### Crystals of four elements: search for a set degree of spin polarisation near the Fermi level

This search looked for a crystal among 9 crystals of four elements whose degree of spin polarisation near the Fermi level came to 13 % within 2 %, calculating each candidate in turn with r2SCAN in the unnamed plane-wave code. Before these calculations, all structures had been relaxed using PBEsol.

The known values of mean atomic mass for the candidates were:

\begin{tabular}{lrr}
\hline
candidate & structure & mean atomic mass (u) \\
\hline
Ca2TiCrO6 & P4/mmm & 27.6 \\
Pr2TiZnO6 & Fm-3m & 49.1 \\
Sr2Mn2ZnAs3 & I4mm & 71.9 \\
Pr2TiCoO6 & Fm-3m & 48.5 \\
Mn4Co4CS & P4/mmm & 50.0 \\
Co4Ni4CN & P4/mmm & 49.7 \\
Ba2VBiO6 & Pm & 63.1 \\
ZrRu2PbO6 & P4/mmm & 59.7 \\
Pr2TiMnO6 & Fm-3m & 48.1 \\
\hline
\end{tabular}

Earlier results for crystals of four elements had shown that those with a higher mean atomic mass mostly had a lower degree of spin polarisation near the Fermi level. This guided the choice of candidates.

First, Pr2TiCoO6 was calculated, giving 100 %. The result exceeded the target, and Sr2Mn2ZnAs3, whose mean atomic mass was 71.9 u, was chosen for its higher mean atomic mass. It gave 13 %. This crystal met the tolerance, and the search stopped after two runs.